## Exercise: finding a wanted band gap among crystals that contain titanium

Our target is a band gap of 2.42 eV, with a tolerance of 0.10 eV. The candidates are 13 crystals that contain titanium. We compute their band gaps one by one with SCAN in GPAW 26.7.0. The crystal structures were relaxed beforehand with LDA.

Each candidate's mean atomic mass is given below. These values are known before the search begins.

```
candidate                  mean atomic mass (u)
ZrTiO4 (P-4m2)                             33.8
Mg2TiGeO6 (R3)                             26.5
BaTiO3 (cubic perovskite)                  46.6
ZrTiSe4 (P-4m2)                            75.8
BaSrZrTiO6 (F-43m)                         46.0
TiTaSi4 (F222)                             56.9
Ti2NiPtSi4 (Pm)                            57.7
Sr2ZrTiO6 (Fm-3m)                          41.0
TiTaN2 (P-6m2)                             64.2
TiMo (Cmmm)                                71.9
Ba2ZrTiO6 (Fm-3m)                          51.0
SrTiO3 (cubic perovskite)                  36.7
LiLaTi4Pb2O12 (I4/mmm)                     47.2
```

We can use a trend found in earlier results for crystals that contain titanium. In these crystals, the band gap is mostly smaller where the mean atomic mass is higher. That guides our choice.

The search begins with TiTaN2, which gives 0.00 eV. That value is too low. A lower mean atomic mass should help, so we try SrTiO3 (36.7 u). The result is 2.41 eV. The value matches the target within the tolerance. This crystal is the one sought, found after two runs.